# Finding a wanted Fermi velocity among crystals of three elements

The task is to find, among 10 crystals of three elements, a crystal with a Fermi velocity of 4.48 ×10⁵ m/s, within 0.20 ×10⁵ m/s. Each candidate is calculated in turn with PBE in FLEUR. We took structures that had already been relaxed with r2SCAN. Here are the candidates together with their known mean atomic mass.

```
candidate  structure  mean atomic mass (u)
ZrTaGe2       P4/mmm                104.36
GaAgTe2         R-3m                108.20
Ag2AuSn        P-6m2                132.85
NbWC2           Pmm2                 75.19
VGe2Sb           R3m                 79.49
SrGaAg2         R-3m                 93.27
NbW2Mo          P2/m                139.13
TaNbC2         P-6m2                 74.47
GaCuTe2         R-3m                 97.12
HfTiSi2         R-3m                 70.63
```

Among crystals of three elements, a higher mean atomic mass has mostly gone with a higher Fermi velocity in earlier results, which helps us decide what to try. Our first calculation is for Ag2AuSn, and it gives a Fermi velocity of 11.47 ×10⁵ m/s. Too high. We move to HfTiSi2, whose mean atomic mass is lower at 70.63 u, and get 3.92 ×10⁵ m/s. Drawing a straight line through the two latest results suggests a mean atomic mass of about 75.24 u. The closest remaining candidate is NbWC2 (75.19 u), which gives 3.63 ×10⁵ m/s. This time the rule of thumb fails: NbWC2 takes us further from the target, which shows that the mean atomic mass alone does not decide the outcome. We continue. We need to go up, so we try a higher mean atomic mass: VGe2Sb at 79.49 u, which gives 2.34 ×10⁵ m/s. The rule of thumb does not hold for VGe2Sb, whose result moved away from the target. Other factors besides the mean atomic mass matter, so we carry on. We need to go up, so we try a higher mean atomic mass: ZrTaGe2 at 104.36 u, which gives 4.51 ×10⁵ m/s. This is close enough, so the search ends with this crystal after five runs.